Target: a band gap of 0.26 eV, within 0.05 eV, among 13 crystals that contain selenium. Candidates are computed one by one using WC in Elk. These calculations use structures relaxed with PBE.

Each candidate with its known mean atomic mass:

| candidate | mean atomic mass (u) |
|---|---|
| CaHgGeSe3 (P-6) | 91.70 |
| MgCdSe2 (P3m1) | 73.66 |
| Ag2SeBr6 (Fm-3m) | 86.02 |
| Sn3Se2 (P2_1/m) | 102.81 |
| MgZnSe2 (R-3m) | 61.91 |
| Cd4SeS3 (P-43m) | 78.10 |
| Hg2TeSe (R3m) | 151.94 |
| Mg2ZnCdSe4 (P-42m) | 67.79 |
| CaTiSeO2 (P4/mmm) | 39.78 |
| ZnCdHgSe3 (P3m1) | 102.55 |
| Cd4Se3S (P-43m) | 89.83 |
| Zn2TeSe (R3m) | 84.33 |
| Pb2SeS (P4/mmm) | 131.36 |

Among crystals that contain selenium, a higher mean atomic mass has mostly gone with a smaller band gap in earlier results. The choice follows this.

First up is CaTiSeO2: 0.77 eV.

Too high. Next is MgCdSe2, with the higher mean atomic mass of 73.66 u, giving 1.15 eV.

The result for MgCdSe2 went against the expected trend, so factors besides the mean atomic mass matter. The search goes on. Since the value is too high, we pick Hg2TeSe with its higher mean atomic mass (151.94 u) and obtain 0.00 eV.

By a straight line through the last two results, the target lies at a mean atomic mass of about 134.24 u. The closest remaining crystal, Pb2SeS (131.36 u), gives 0.25 eV.

That is within tolerance. This crystal is the one looked for, and the search ends.